To find which of 13 crystals that contain calcium has a maximum zone-centre phonon frequency without LO shift of 521 cm⁻¹ within 20 cm⁻¹, I calculated the maximum zone-centre phonon frequency without LO shift for one candidate at a time with MACE-MPA-0 in MACE. Earlier calculations give the following bulk moduli for the candidates:

| candidate | structure | bulk modulus (GPa) |
|---|---|---|
| CaPt3O6 | Cmmm | 167 |
| Ca2CdHgS4 | P3m1 | 40 |
| CaLaMg4 | F-43m | 31 |
| Ca2TaBiO6 | C2/m | 133 |
| CaZnO2 | Cmmm | 83 |
| CaZrSO2 | P4/mmm | 77 |
| BaCaZr2O6 | Pmm2 | 129 |
| CaMgAl4O8 | F-43m | 167 |
| CaZnO2 | Cm | 93 |
| SrCaRh3O8 | R3m | 107 |
| CaBe6CdS8 | P-42m | 71 |
| Ba4CaSn5O15 | P4/mmm | 137 |
| CaGa2CdPd | P4/nmm | 52 |

What helps in picking candidates is that, for crystals that contain calcium, earlier results mostly pair a higher bulk modulus with a higher maximum zone-centre phonon frequency without LO shift.

1. I started with Ca2TaBiO6, which gives 718 cm⁻¹.
2. Too high. A lower bulk modulus should help, so CaZnO2 (Cmmm) is next, with a bulk modulus of 83 GPa, and it gives 525 cm⁻¹.

So this crystal is the one, found after two runs.